# Finding the pressure at which CoSi2 (fluorite) reaches the wanted lattice parameter a

The question was what pressure brings the lattice parameter a of CoSi2 (fluorite) to 5.331 Å, give or take 0.005 Å. I searched for the answer with PET-OMat-S in UPET 0.3.1. The settings available to me are 0, 3, 6 and 12 GPa, and nothing in between.

I began with 0 GPa, which gave 5.357 Å.

The value so far was too high. Since pressure usually shortens the lattice parameters, I knew which side to go to, and the next run at 6 GPa gave 5.310 Å.

From a linear estimate based on the last two results, the target should lie near 3.3 GPa. I ran the closest available setting, 3 GPa, and got 5.333 Å.

That falls within the tolerance, so I did not need further runs. It took three runs in all.